The task is to find which of 12 films that contain niobium has a density of states near the Fermi level of 0.441 states/eV per atom, within 0.030 states/eV per atom. The density of states near the Fermi level is calculated for one candidate at a time, with PBEsol in GPAW 26.7.0. The mean nearest-neighbour distance of every candidate is known from earlier calculations. It is listed below.

| candidate | crystal structure | film | mean nearest-neighbour distance (Å) |
|---|---|---|---|
| TiNbGe2(010) | Cmmm | 7.0 Å | 2.61 |
| HfNb2B6(11-20) | – | 9 Å, Hf at the surface | 1.98 |
| TaNbCS(010) | Imm2 | 4.7 Å | 2.23 |
| Nb2WMo3(010) | Cmm2 | 9.0 Å | 2.69 |
| NbCrSi4(0001) | – | 9 Å, Cr at the surface | 2.50 |
| TaNbP2(010) | Pmm2 | 5.0 Å | 2.45 |
| TaNb(110) | CsCl type | 13.9 Å | 2.78 |
| Ta2NbV2C5(001) | Immm | 23.0 Å | 2.14 |
| NbW(100) | Cmmm | 11.2 Å | 2.70 |
| NbW2(10-10) | CdI2 type | 15.6 Å | 2.67 |
| ZrHfNbN3(110) | I4mm | 4.5 Å | 2.19 |
| TiNbSi2(100) | – | 7 Å, Nb at the surface | 2.62 |

Among films that contain niobium, a larger mean nearest-neighbour distance mostly goes with a higher density of states near the Fermi level. Earlier results show this. The choice of candidate follows from it.

1. First candidate: TiNbSi2(100). The calculation gives 0.656 states/eV per atom.
2. That is too high. The next candidate has a smaller mean nearest-neighbour distance. It is TaNbP2(010), with a mean nearest-neighbour distance of 2.45 Å. It gives 0.807 states/eV per atom.
3. The value for TaNbP2(010) lies further off than before. Other things besides the mean nearest-neighbour distance matter. The search proceeds. We are above the target and move to ZrHfNbN3(110), whose mean nearest-neighbour distance of 2.19 Å is smaller. This gives 0.447 states/eV per atom.

The match is found. The search ends here, after three runs.